For MgZn2Te3 (Imm2), the volume per atom should come to 30.296 Å³, within 0.030 Å³. Calculations with PBEsol in the unnamed plane-wave code determine the biaxial strain in the (001) plane needed. Calculations are available only at the following settings: 0, +1, +2 and +3 %.

The first run, at 0 %, gives 29.663 Å³. So far the result is too low. It is known that stretching a crystal usually gives it more volume. The search therefore continues with +1 % and obtains 29.895 Å³. Drawing a straight line through the last two results puts the target near +2.7 %. At the nearest setting, +3 %, the result is 30.305 Å³. The search is complete, since the result now meets the target of 30.296 Å³ within the tolerance. It used three runs.